## Finding the strain along [0001] under uniaxial stress that gives LiLaNi (P-62m) the wanted mean nearest-neighbour distance

So here's the problem: for LiLaNi (P-62m), what strain along [0001] under uniaxial stress gives a mean nearest-neighbour distance of 2.7944 Å, to within 0.0008 Å? We'll work it out with PBE calculations in VASP. The set of possible runs is limited to -3.6, -2.4, -1.2 and 0 %.

At 0 %, the first calculation comes out at 2.8061 Å.

The current value is too high. It is known that stretching a crystal usually moves its atoms apart. Following that, the next setting is −2.4 %, with a result of 2.7947 Å.

So the result falls within the tolerance, and the search is finished after two runs.